Among 14 crystals that contain gallium, we look for an effective electron mass of 0.11 mₑ. Anything within 0.02 mₑ will do. The effective electron mass comes from PBEsol calculations in the unnamed plane-wave code, done for one candidate after another.

Each candidate's band gap is known from earlier calculations. The table lists them.

```
candidate    structure  band gap (eV)
BaZrGa2O6       P4/mmm          1.574
Al2GaIn3N6        P31m          0.772
LiGaS2           I-42d          2.995
Na2GaInS4          I-4          2.229
AlGa2As3         I-4m2          0.834
ScAl2Ga3P6        P3m1          1.047
AlGaCu2SeS3         P1          1.032
Sc2Ga5InN8       P-42m          2.016
AlGaInN3            Cc          1.665
Y3ScGa2N6           Cm          1.737
GaP               R-3m          0.676
AlGaAsP             Pc          1.132
Zn2GaNO2        Cmc2_1          1.086
GaCuTeS             Cc          0.546
```

We can use a trend seen in crystals that contain gallium. Those with a larger band gap mostly have a larger effective electron mass. First up: LiGaS2. We get an effective electron mass of 0.33 mₑ. Too high, so the next pick has a smaller band gap. That is Na2GaInS4, at 2.229 eV, and it comes out at 0.27 mₑ. Since the value exceeds the target, the next candidate should have a smaller band gap. This is AlGaInN3, at 1.665 eV, which yields 0.18 mₑ. Fit a straight line to the last two points. The target falls at a band gap of roughly 1.226 eV. We pick AlGaAsP (1.132 eV), the nearest one left. We get 0.11 mₑ. That is our crystal. In total we made four runs.